The question is at which pressure the maximum zone-centre phonon frequency without LO shift of Al12CuRu (Amm2) reaches 475.82 cm⁻¹, to within 3.00 cm⁻¹. Calculations with UPET 0.3.1 at the PET-OMat-S level are used to answer it. Calculations are, however, available only at 0, 2.5, 5 and 10 GPa, so the answer must be drawn from these settings alone.

Starting at 0 GPa, one obtains 415.40 cm⁻¹.

At the extreme setting tried first, the value came out too low. This leaves only the settings on one side of it, and of these 2.5 GPa is the next to be tried, yielding 432.01 cm⁻¹.

A straight line through the last two runs reaches the target at about 9.1 GPa. The nearest available setting is 10 GPa, which gives 473.82 cm⁻¹.

As this is within the tolerance of the target, the search is complete, having required three runs in all.